We search 16 crystals that contain indium for a band gap of 5.367 eV, within 0.070 eV, calculating one candidate at a time with GLLB-SC in GPAW. The structures used here had been relaxed with r2SCAN in a previous step.

The known mean atomic mass of the candidates is as follows.

| candidate | structure | mean atomic mass (u) |
|---|---|---|
| AlInAsP | P3m1 | 61.9 |
| Al2InP3 | P3m1 | 43.6 |
| AlInAs2 | P3m1 | 72.9 |
| Na3In2CoO6 | C2/m | 37.8 |
| In2CdTe4 | I-4 | 121.8 |
| ScInCu2O4 | P-3m1 | 43.9 |
| AlGa4In3P8 | Pm | 56.1 |
| Al2InP3 | Pmm2 | 43.6 |
| Al2GaInP4 | Pm | 45.3 |
| Al3InSb4 | Pmm2 | 85.4 |
| Sc2InN3 | I4/mmm | 41.1 |
| Al3InAs4 | P-43m | 61.9 |
| Sc3InO6 | Pm | 34.6 |
| ZnInSiN3 | Cc | 41.7 |
| InTlTe2 | I4/mcm | 143.6 |
| YScInN3 | C2/m | 48.5 |

For crystals that contain indium, earlier results indicate that the band gap is mostly smaller where the mean atomic mass is higher. The choice of candidates follows this.

The search begins with AlInAsP. Its band gap is 2.198 eV. Being below the target, this calls for a lower mean atomic mass. Sc3InO6, at 34.6 u, gives 5.331 eV. The crystal matches the target value 5.367 eV within the tolerance, which ends the search.